Which biaxial strain in the (100) plane puts the mean nearest-neighbour distance of Ga2Ru (Fddd) at 2.59 Å, within 0.01 Å? Calculations with PET-OMAD-S in UPET settle it. Runs are only available at -2, -1, 0, +1 and +2 %.

Starting at 0 %: 2.55 Å. Since stretching a crystal usually moves its atoms apart and the value so far is too low, +2 % is the next setting to try. It gives 2.59 Å. Close enough to 2.59 Å, so that ends the search after two runs.